This section determines, by PBEsol calculations in the unnamed plane-wave code, the pressure that brings the volume per atom of FeCo3Si2 (C2/m) to 10.53 Å³ within 0.02 Å³. Runs can be performed at 0, 2.5, 5, 7.5 and 10 GPa, and at no other setting.

Starting at 5 GPa, the result is 10.31 Å³.
Present result: too low. Relevant relation: pressure lowers the volume per atom. Next setting: 0 GPa. Result at 0 GPa: 10.54 Å³.
With this result the target of 10.53 Å³ is reached within the tolerance, and the search stops.